## Finding a given longitudinal speed of sound among crystals of space group R-3m that contain nitrogen

The aim is to identify, among 12 crystals of space group R-3m that contain nitrogen, a crystal with a longitudinal speed of sound of 7.7 km/s within 0.1 km/s, calculating the longitudinal speed of sound of one candidate after another with PBEsol in the unnamed code. For each candidate, the table gives the mean atomic mass, which is known in advance.

```
candidate    mean atomic mass (u)
AlIn3N4                      53.4
YHfN2                        73.9
ScInN2                       46.9
Ti3N2                        34.3
ZrSi5N8                      24.6
Y4InN5                       54.0
MgGeN2                       31.2
Ca3LiMgB3N6                  19.1
GaIn4N5                      59.9
Sc2AlIn2N5                   41.7
Zr3NbC2N2                    52.3
InCd2N                       88.4
```

Within crystals of space group R-3m that contain nitrogen, previous results suggest that a higher mean atomic mass usually comes with a lower longitudinal speed of sound, so the mean atomic mass serves as a guide.

The search opens with ZrSi5N8, for which the result is 10.7 km/s. The value is too high, which points to a higher mean atomic mass. The next choice, GaIn4N5 at 59.9 u, yields 6.0 km/s. A linear estimate through the previous two points places the target at a mean atomic mass near 47.1 u. Of the untried candidates, ScInN2 with 46.9 u lies closest and comes out at 7.2 km/s. The last two results, taken on a straight line, point to a mean atomic mass of about 41.5 u, so Sc2AlIn2N5 is chosen, whose mean atomic mass of 41.7 u is closest among those left. It gives 7.7 km/s. The result lies within the allowed deviation from the target, and this crystal ends the search.